Which of 9 crystals that contain beryllium has a shear modulus of 63.5 GPa, within 2.0 GPa? To find out, I calculated the shear modulus for one candidate at a time. I used MACE-MPA-0 in MACE.

The table below lists the mean nearest-neighbour distance of each candidate. These values come from earlier calculations.

| candidate | structure | mean nearest-neighbour distance (Å) |
|---|---|---|
| ZnBe3O4 | Amm2 | 1.67 |
| BeCo2O3 | Imm2 | 1.78 |
| Mg2BeO3 | Imm2 | 1.79 |
| ZnBe2CdO4 | Pm | 1.77 |
| BeHg2Te3 | P3m1 | 2.67 |
| TaVBe2Ga2 | P-6m2 | 2.36 |
| Be3HgO4 | I-42m | 1.76 |
| Zn2BeHgTe4 | Pm | 2.60 |
| Zn3Be3TeSe3S2 | P31m | 2.27 |

The choice of candidate follows earlier results. For crystals that contain beryllium, the shear modulus mostly falls as the mean nearest-neighbour distance rises.

The first crystal to be calculated is Be3HgO4. It gives 68.5 GPa. This is too high. The next choice is Mg2BeO3, which has a larger mean nearest-neighbour distance of 1.79 Å. Its result is 64.8 GPa. The target of 63.5 GPa is met within the tolerance. The search over crystals took two runs.